# Screening crystals that contain manganese by volume per atom

Goal: among 11 crystals that contain manganese, find one whose volume per atom is 13.518 Å³ within 0.300 Å³. Method: PET-OMat-S calculations in UPET 0.3.1, one candidate after another.

For every candidate, the mean atomic mass is already known. It is listed in the table below.

```
candidate    structure  mean atomic mass (u)
ScMn6Ge2Sn4     P6/mmm                  76.5
MnCdCoSi          P4mm                  63.6
MnPd              R-3m                  80.7
MnNi2Si        Heusler                  50.1
MnCoO3             R-3                  32.4
MnW3              R-3m                 151.6
MnBC             P-6m2                  25.9
Mn2Re2O7         Fd-3m                  54.0
Zr3Mn           P4/mmm                  82.2
MnCoB4            Pmm2                  26.2
MnZn3            P-6m2                  62.8
```

Among crystals that contain manganese, a higher mean atomic mass mostly goes with a larger volume per atom, as earlier results show. We use this to choose among the candidates.

Candidate 1 is MnCoO3, with a calculated volume per atom of 10.118 Å³. To raise the result, we choose a higher mean atomic mass. The candidate MnCdCoSi (63.6 u) gives 13.497 Å³. The target is met by MnCdCoSi, with 13.497 Å³.